Memo: ionisation energy requirement and candidate selection among films that contain silicon

This memo reports a search among 17 films that contain silicon for one with an ionisation energy of 4.99 eV, to within 0.20 eV. Candidates are calculated one after another with PBE using VASP.

From earlier calculations, the mean nearest-neighbour distance of each candidate is:

| candidate | crystal structure | film | mean nearest-neighbour distance (Å) |
|---|---|---|---|
| SnSiO4(110) | I4_1/amd | 9.3 Å | 1.74 |
| SiSnC2(11-20) | P3m1 | 6.7 Å | 1.94 |
| HfSiO4(110) | F-43m | 8.7 Å | 1.68 |
| ZrSiN2O(010) | Cc | 11.5 Å | 1.73 |
| Si3GeSnC3(11-20) | P3m1 | 6.8 Å | 1.94 |
| MgSiAs2(010) | Pna2_1 | 12.6 Å | 2.41 |
| LiSi2N3(110) | Cmc2_1 | 4.6 Å | 1.73 |
| Si2N2O(110) | Cmc2_1 | 9.4 Å | 1.66 |
| SiGeO4(100) | P-42_1m | 6.5 Å | 1.78 |
| SrCaSi(100) | Pnma | 8.1 Å | 3.12 |
| MgSiO3(100) | C2/m | 12.6 Å | 1.72 |
| ZnSiN2(100) | Pna2_1 | 5.3 Å | 1.73 |
| Si3C(11-20) | R3m | 3.4 Å | 1.91 |
| SiO2(100) | rutile | 8.5 Å | 1.74 |
| NaLiSi4N6(110) | – | 9 Å, Na at the surface | 1.79 |
| Si2GeN4(100) | P2_1/m | 13.5 Å | 1.74 |
| LaTaSi2O8(100) | I-4m2 | 6.9 Å | 1.74 |

As earlier results for films that contain silicon show, a larger mean nearest-neighbour distance usually means a lower ionisation energy. Candidates are chosen with this in mind.

The first candidate is ZrSiN2O(010), and its ionisation energy comes out as 6.08 eV. Too high. Moving to a larger mean nearest-neighbour distance, the next candidate is SiSnC2(11-20) (1.94 Å), which gives 5.06 eV. Target of 4.99 eV met. This crystal is the one the search was after.